Screening crystals that contain aluminium by their formation energy

Which of these 11 crystals that contain aluminium has a formation energy of -0.411 eV/atom, within 0.050 eV/atom? The formation energy is calculated for one candidate at a time with LDA in SIESTA. We have the mean nearest-neighbour distance for all candidates from earlier calculations. They are listed here.

\begin{tabular}{lrr}
\hline
candidate & structure & mean nearest-neighbour distance (Å) \\
\hline
TiAl5 & P-3m1 & 2.781 \\
Al2In4Sb4PN & P-4m2 & 2.532 \\
Al3GaB2N6 & Cm & 1.639 \\
Al2CuAsSe2 & I-4m2 & 2.402 \\
AlB7As8 & Imm2 & 1.980 \\
Zr2HfTi3Al2Ni & Amm2 & 2.639 \\
Al4GaP5 & Imm2 & 2.355 \\
TaAl10Re & P312 & 2.706 \\
Y2ScAlO6 & R3 & 1.997 \\
Al4Ni2CuAg & P4/mmm & 2.514 \\
AlGaBi2 & P3m1 & 2.730 \\
\hline
\end{tabular}

The choice is guided by earlier results for crystals that contain aluminium. There, crystals with a larger mean nearest-neighbour distance mostly had a higher formation energy.

First up is AlGaBi2, with a formation energy of 0.075 eV/atom. The last result sits above the target. Next comes Al2In4Sb4PN, with its smaller mean nearest-neighbour distance of 2.532 Å, and it gives -0.033 eV/atom. Since the result is too high, we turn to Al2CuAsSe2, which has a smaller mean nearest-neighbour distance (2.402 Å). It gives -0.534 eV/atom. That is below the target. A crystal with a larger mean nearest-neighbour distance should help, so Al4Ni2CuAg (2.514 Å) is next, giving -0.398 eV/atom. This crystal meets the target, and we stop.